# Strain along [010] under uniaxial stress needed for a given volume per atom in CoWSi (Amm2)

The aim is to find the strain along [010] under uniaxial stress at which CoWSi (Amm2) has a volume per atom of 12.13 Å³, within 0.01 Å³. Method: PET-OMAD-S in UPET. The available settings are -1.6, -0.8, 0, +0.8 and +1.6 %, and no others can be run.

A run at 0 % yields 12.04 Å³. +0.8 % comes next, because stretching a crystal usually gives it more volume and the value so far is too low. It gives 12.09 Å³. The last two results, joined by a straight line, hit the target at about +1.44 %. A run at +1.6 %, the nearest setting, gives 12.13 Å³. This meets the target of 12.13 Å³ within the tolerance, and the search ends after three runs.